**Target density for FeCO3 (R-3c): search over biaxial strain in the (0001) plane**

For FeCO3 (R-3c), we look for the biaxial strain in the (0001) plane at which the density equals 3.93 g/cm³ to within 0.01 g/cm³. Each run uses PBE in SIESTA 5.4.2. Calculations can be done at -1.6, -0.8, 0, +0.8 and +1.6 % only, which sets the resolution of the answer.

A first run at -1.6 % yields 3.98 g/cm³. The current result is too high, and stretching a crystal usually lowers its density. The search accordingly continues with -0.8 % and obtains 3.95 g/cm³. Drawing a straight line through the last two points gives about -0.27 %. The nearest setting we can use, 0 %, yields 3.93 g/cm³. The result is close enough to 3.93 g/cm³, and no further runs are needed.

All runs so far are collected below in the order they were carried out.

\begin{tabular}{lr}
\hline
strain (\%) & density (g/cm³) \\
\hline
-1.6 & 3.98 \\
-0.8 & 3.95 \\
0 & 3.93 \\
\hline
\end{tabular}